Searching crystals of 5 elements for a chosen formation energy

Which of 11 crystals of 5 elements has a formation energy of -3.1428 eV/atom, within 0.1000 eV/atom? To find out, we calculate the formation energy with PBEsol in Quantum ESPRESSO, one candidate at a time. To guide the search, the mean atomic mass of each candidate is listed below:

| candidate | structure | mean atomic mass (u) |
|---|---|---|
| BaSrScBiO6 | R3 | 57.5 |
| LaScTaNbO8 | I-4 | 48.8 |
| BaSr2Zr2Nb2O12 | R3m | 45.9 |
| Y3CuTeSeS3 | P-6 | 70.3 |
| LaYScBiO6 | Pm | 57.8 |
| ZnCdCu4Ge2Te8 | C2 | 99.9 |
| MnCoNi2Pd2Pt2 | Pmmm | 104.3 |
| KLaHfTiO6 | Pmm2 | 50.0 |
| La4MnFeCo2Si4 | I-42m | 74.7 |
| Al6Co2NiCuPt2 | Pmm2 | 66.0 |
| Ba2NaCa4LiN2 | Amm2 | 49.3 |

Earlier results for crystals of 5 elements offer a useful guide: those with a higher mean atomic mass mostly have a higher formation energy as well.

The first candidate is ZnCdCu4Ge2Te8, with a formation energy of -0.1061 eV/atom.

The value lies above the target. A crystal with a lower mean atomic mass should help, so BaSrScBiO6 (57.5 u) is next, giving -2.4863 eV/atom.

The result is above the target, so we turn to a crystal with a lower mean atomic mass, namely LaScTaNbO8 (48.8 u), which gives -3.1688 eV/atom.

With this result, the search is over: this is the crystal we wanted, found after three runs.